For 10 crystals of space group P-62m, PET-OMat-S calculations in UPET determine the density one crystal at a time until one matches 11.51 g/cm³ within 0.20 g/cm³.

Below, we list the mean atomic mass that is already known for each candidate.

| candidate | mean atomic mass (u) |
|---|---|
| HfRuP | 104 |
| Ti3Ta3SiGe2 | 96 |
| HfOsSi | 132 |
| Hf3Co3SiGe2 | 98 |
| NbRuB | 68 |
| YAgSi | 75 |
| HfTiTe2 | 120 |
| Hf6NiSb2 | 153 |
| CrFePt2P2 | 93 |
| MnCrNi2As2 | 62 |

This trend holds for crystals of space group P-62m in earlier results: as the mean atomic mass gets higher, the density mostly gets higher. It guides which candidate comes next.

1. CrFePt2P2 comes first and gives a density of 10.98 g/cm³.
2. The result falls short of the target. We pick Hf3Co3SiGe2, with a higher mean atomic mass of 98 u, and obtain 10.95 g/cm³.
3. With Hf3Co3SiGe2, the value moves away from the target, which shows that the mean atomic mass is not the only factor at work. Since the value is too low, we move to a higher mean atomic mass and calculate HfRuP (104 u), which yields 11.42 g/cm³.

This crystal reaches the target of 11.51 g/cm³ within the tolerance, and the search stops.